Calculations with optB88-vdW in CP2K 2026.2 were run to find the strain along [001] under uniaxial stress that brings the Fermi velocity of ZrN (rock salt) to 10.01 ×10⁵ m/s, within 0.01 ×10⁵ m/s. Only the following settings are available for the runs: -0.75, 0, +0.75 and +1.5 %.

A first run at 0 % results in 10.11 ×10⁵ m/s.

With the value above the target and only one run so far, a second run at -0.75 % is needed. It yields 10.12 ×10⁵ m/s.

At +1.5 %, on the opposite side, the result is 9.91 ×10⁵ m/s.

According to a straight line through the last two runs, about +0.43 % should meet the target. The run at +0.75 %, the closest setting, gives 10.01 ×10⁵ m/s.

With this, the search is complete after four runs.